This memo describes a search for the pressure at which InFeCo2 (Heusler) has a Fermi velocity of 6.040 ×10⁵ m/s, within 0.020 ×10⁵ m/s. Each run is a calculation with PBE in FLEUR. Before these calculations, the structures were relaxed with PBEsol. Calculations can be run only at the following settings: 0, 3, 6 and 9 GPa.

Starting at 0 GPa, the calculation gives 5.838 ×10⁵ m/s. The starting setting sat at the edge of what is available, and the value it produced is too low. That leaves only settings on one side. Running 3 GPa next gives 6.034 ×10⁵ m/s. That is within the accepted range of the target, so the search finishes here.